# Search over strain along [110] under uniaxial stress for a chosen volume per atom of Zr2Nb2N3 (I4/mmm)

For Zr2Nb2N3 (I4/mmm) I look for the strain along [110] under uniaxial stress that brings the volume per atom to 13.01 Å³, give or take 0.01 Å³, using PBE in Quantum ESPRESSO 7.5. My calculations are restricted to 0, +1.2, +2.4 and +3.6 %, so the answer has to come from those runs.

I start at 0 %, which gives 12.88 Å³.

The last result is too low, and stretching a crystal usually gives it more volume. I therefore chose +2.4 % as the next setting. Result: 13.01 Å³.

Close enough to 13.01 Å³. I stop the search after two runs.